Using PBE+D3(BJ) in VASP, I calculate the volume per atom of 14 crystals that contain aluminium one by one until one comes to 11.5 Å³, within 0.6 Å³.

The mean atomic mass is known for all candidates. The table below shows it.

| candidate | structure | mean atomic mass (u) |
|---|---|---|
| Al2GaAs3 | I-4m2 | 58.1 |
| HfZnAl2O6 | P-3m1 | 39.4 |
| Al3Ga5Te8 | P3m1 | 90.6 |
| AlAgO2 | P4/mmm | 41.7 |
| AlB3P4 | Pmm2 | 22.9 |
| AlGaSbAs | R3m | 73.3 |
| AlAs | NiAs type | 51.0 |
| AlPN2 | P-6m2 | 21.5 |
| AlSb | R-3m | 74.4 |
| Al2Ga3InN6 | P31m | 38.5 |
| Al4Se3S | P-6m2 | 47.1 |
| Al4Sb3As | P-43m | 68.5 |
| AlSb2AsP2 | Cm | 67.9 |
| Al2SeS2 | P-3m1 | 39.4 |

In earlier results for crystals that contain aluminium, the mean atomic mass and the volume per atom mostly rise together: a higher mean atomic mass usually means a larger volume per atom. I let this guide the search.

I start with AlAs. The calculation gives 17.9 Å³. Too high. The next candidate should have a lower mean atomic mass, so I pick Al2Ga3InN6 (38.5 u), which gives 11.7 Å³. It matches the target of 11.5 Å³ within the tolerance, so this is the crystal I was looking for.